# Matching a wanted Debye temperature across crystals that contain rhodium

Sought among 8 crystals that contain rhodium: a Debye temperature of 369.2 K, within 10.0 K. Candidates are calculated one at a time with r2SCAN in VASP.

The volume per atom of the candidates, from earlier calculations:

| candidate | structure | volume per atom (Å³) |
|---|---|---|
| Au3Rh | Cu3Au type | 16.6 |
| Rh2Sb | antifluorite | 18.0 |
| NbRh | P4/mmm | 15.6 |
| VRh3 | Cu3Au type | 13.5 |
| Rh2As | antifluorite | 15.4 |
| MnCoRhGe | F-43m | 12.8 |
| Al2RhRu | P4/mmm | 13.2 |
| YRh | CsCl type | 20.0 |

Earlier results for crystals that contain rhodium show that a larger volume per atom mostly goes with a lower Debye temperature. This guides the choice of candidates. MnCoRhGe first. Its Debye temperature comes out as 414.6 K. Above the target, so a larger volume per atom is tried next. Al2RhRu, at 13.2 Å³, gives 560.3 K. Contrary to the rule of thumb, Al2RhRu moved the result away from the target. Something besides volume per atom matters here. The search goes on. As the result exceeds the target, we turn to a crystal with a larger volume per atom, namely NbRh (15.6 Å³), which yields 376.3 K. This crystal is the one looked for, and the search ends here.